## Biaxial strain in the (0001) plane and the minimum optical phonon frequency of BN (R3m)

This search looked for the biaxial strain in the (0001) plane that brought the minimum optical phonon frequency of BN (R3m) to 737.59 cm⁻¹, within 0.50 cm⁻¹, using rev-vdW-DF2 calculations in Quantum ESPRESSO 7.5. The calculations could be set up only at the following settings: -1, 0, +1 and +2 %.

The search began at 0 %, which gave 742.34 cm⁻¹. The value was above the target. With only one run the direction was unknown, so a second run followed at +1 %, giving 745.71 cm⁻¹. A straight line through the last two runs reached the target at about -1.4 %. The nearest available setting was -1 %, which gave 737.26 cm⁻¹. This met the target within the tolerance. In all, three runs were made.